Calculations with PBE, performed in ABINIT 10.8.3, are used to locate the strain along [100] under uniaxial stress at which Ba2ZrHfO6 (P4/mmm) has a band gap of 3.258 eV, within 0.020 eV. Calculations are available only at the following settings: 0, +1.5, +3 and +4.5 %.

An initial run is made at +1.5 %, and it gives 3.212 eV.

The value falls short of the target. Since one point alone gives no direction, a further run follows at 0 %, yielding 3.307 eV.

The target of 3.258 eV lies between the results for 0 % and +1.5 %, two settings that sit next to each other, and both fall outside the tolerance. The better of them is +1.5 %, with 3.212 eV. Were a setting between them available, linear interpolation indicates it would lie near +0.8 %.